The aim is to find the pressure at which the volume per atom of Ni2CuSn (F-43m) comes to 12.402 Å³, within 0.020 Å³. Calculations with LDA in CP2K are used for this. The available settings are limited to 0, 1.5, 3, 4.5 and 6 GPa, and no runs can be made at other values.

The first run, at 3 GPa, gives 12.311 Å³.
It is known that pressure lowers the volume per atom. With the current value too low, this points to 0 GPa as the next setting, which gives 12.505 Å³.
Drawing a straight line through the last two results places the target at about 1.6 GPa. The run is made at 1.5 GPa, the nearest setting, and gives 12.405 Å³.
This value meets the tolerance, and no further runs are needed.

All runs described above are listed below in the order in which they were made.

| pressure (GPa) | volume per atom (Å³) |
|---|---|
| 3 | 12.311 |
| 0 | 12.505 |
| 1.5 | 12.405 |